Target longitudinal speed of sound 6.600 km/s, tolerance 0.100 km/s, among 10 crystals that contain tungsten. Calculations one candidate at a time, PBEsol in VASP 6.6.1.

Known mean nearest-neighbour distance per candidate, taken from previous calculations:

| candidate | structure | mean nearest-neighbour distance (Å) |
|---|---|---|
| VWGe | I4mm | 2.639 |
| TiWN2 | P-6m2 | 2.130 |
| TiTaW2 | P4/mmm | 2.753 |
| AgIr2W | P4/mmm | 2.708 |
| VWB4 | Pmma | 1.928 |
| W2MoN3 | P-6m2 | 2.161 |
| PtIrW2 | Pmm2 | 2.730 |
| NbW2MoSi8 | Cmmm | 2.612 |
| WMoC | R3m | 2.109 |
| WMo3N4 | P-3m1 | 2.149 |

The choice of candidate relies on earlier results for crystals that contain tungsten, in which a larger mean nearest-neighbour distance mostly came with a lower longitudinal speed of sound.

1. The first candidate, VWB4, gives 7.834 km/s.
2. Since the value is above the target, W2MoN3 follows, with its larger mean nearest-neighbour distance of 2.161 Å. It gives 6.631 km/s.

This crystal is the one sought. Search complete.